### Setting the share of Sb replaced by P to reach a chosen lattice parameter a in Al4SbAs3 (Pmm2)

For Al4SbAs3 (Pmm2), we search for the share of Sb replaced by P that brings the lattice parameter a to 4.0290 Å. A result within 0.0090 Å counts as a match. The method is PBE, and the program is the unnamed code. Only the following settings are possible for the runs: 0, 33.3, 66.7 and 100 %.

The first run is at 33.3 %. It gives 4.0946 Å.

The result is too high. One run is not enough to show the direction. So we also run at 66.7 %, which gives 4.0526 Å.

Fitting a straight line to the last two runs, we expect the target at about 85 %. We run at 100 %, as close as we can get. The result is 4.0093 Å.

The settings 66.7 % and 100 % are neighbours. The target of 4.0290 Å lies between their results. Neither result is within the tolerance. The closest one is 100 %, with 4.0093 Å. A straight line between the two results reaches the target at about 85 %.